**Finding the thickness of a film with (110) faces that gives InTe (rock salt) a chosen work function**

At what thickness of a film with (110) faces does the work function of InTe (rock salt) come to 4.462 eV, within 0.010 eV? I answered this with PBEsol calculations in Quantum ESPRESSO 7.5. It should be said that runs could only be carried out at 4.4, 8.7, 13.1 and 17.4 Å, and no intermediate settings were considered.

At 4.4 Å, the first calculation gives 4.617 eV.

The first run used the setting at one end of the available range, and the value it gave was too high. This meant that only the settings on one side of it were left to try, so the next run used 13.1 Å, which gave 4.367 eV.

The target lies between the results at 4.4 Å and 13.1 Å, so the next run was at 8.7 Å, between the two. It gives 4.467 eV.

As this falls within the tolerance, no further runs were needed.